For CdSiGeSnO7 (P1), the volume per atom depends on strain along [010] under uniaxial stress. Which value gives 12.507 Å³, within 0.008 Å³? r2SCAN calculations in VASP 6.6.1 decide. For this search, the available settings are -2.4, -1.2, 0, +1.2 and +2.4 %. Values in between cannot be calculated.

The first run, at -2.4 %, gives 12.410 Å³. We know that stretching a crystal usually gives it more volume. The current value is too low. This points to 0 % as the next setting. The result is 12.492 Å³.

That step went the right way, but not far enough. So +2.4 %, further on, comes next. It gives 12.567 Å³. Between 0 % and +2.4 % the target is crossed. So the next run is at +1.2 %. It gives 12.530 Å³. Between 0 % and +1.2 % lies the target, 12.507 Å³. These two settings are neighbours. Yet neither result is within the tolerance. The nearer one is 0 %, giving 12.492 Å³. Drawing a straight line between them, the target is reached at about +0.5 %.